## Biaxial strain in the (010) plane required for a target mean nearest-neighbour distance in TaNb3As2P2 (Cm)

Question: at which biaxial strain in the (010) plane does the mean nearest-neighbour distance of TaNb3As2P2 (Cm) reach 2.5582 Å, within 0.0010 Å? The answer is obtained from PBEsol calculations in VASP. Calculations are available only at 0, +0.75, +1.5 and +2.25 %.

Run 1: 0 %, result 2.5454 Å. It is known that stretching a crystal usually moves its atoms apart. As the value so far is too low, the search continued with +0.75 %. The result was 2.5506 Å. By a linear estimate from the two latest runs, the target lies at about +1.85 %. The run is made at +1.5 %, the nearest possible setting, and gives 2.5553 Å. A straight line through the last two results puts the target near +1.96 %. At +2.25 %, the nearest setting available, the value is 2.5616 Å. Between the adjacent settings +1.5 % and +2.25 % the result passes the target 2.5582 Å, but neither value is within the tolerance. The nearest result belongs to +1.5 % and is 2.5553 Å. Interpolating linearly, the target would be reached at about +1.85 %.

The table below gives every run in chronological order.

```json
[
  {"strain (%)": 0, "mean nearest-neighbour distance (Å)": 2.5454},
  {"strain (%)": 0.75, "mean nearest-neighbour distance (Å)": 2.5506},
  {"strain (%)": 1.5, "mean nearest-neighbour distance (Å)": 2.5553},
  {"strain (%)": 2.25, "mean nearest-neighbour distance (Å)": 2.5616}
]
```